Choosing from films that contain phosphorus by ionisation energy

To find which of 14 films that contain phosphorus comes within 0.08 eV of an ionisation energy of 5.53 eV, I ran r2SCAN in the unnamed plane-wave code for one candidate at a time.

The band gap for each candidate, from earlier calculations:

```
candidate	crystal structure	film	band gap (eV)
In5Sb2AsP2(010)	Cm	6.5 Å	0.7
AlIn2SbP2(100)	Imm2	10.5 Å	1.0
BaCdPF(100)	P4/nmm	8.7 Å	1.4
In5AsP3N(010)	Imm2	6.1 Å	0.3
Al4PN3(11-20)	P3m1	6.5 Å	1.9
CdSiP2(110)	I-42d	10.0 Å	1.2
AlP(10-10)	wurtzite	10.0 Å	2.2
Ga2InP3(10-10)	P6_3mc	3.4 Å	2.3
Al4GaAs4P(11-20)	R3m	8.0 Å	1.5
ZnAlPS(11-20)	R3m	13.4 Å	2.2
In6SbAs3P2(10-10)	P31m	19.3 Å	0.9
In5P3N2(11-20)	R3m	5.8 Å	0.7
BaZn2P2(100)	I4/mmm	5.9 Å	0.3
Li5Zn7Ag2P7(110)	–	14 Å, Ag at the surface	1.0
```

In earlier results for films that contain phosphorus, the ionisation energy was mostly higher where the band gap was larger. I took this as the guide for the search.

The search begins with Al4PN3(11-20), whose ionisation energy is 5.02 eV. Too low. I moved to a larger band gap with Ga2InP3(10-10) (2.3 eV), which gives 5.52 eV. This crystal is the one being sought, so the search ends after two runs.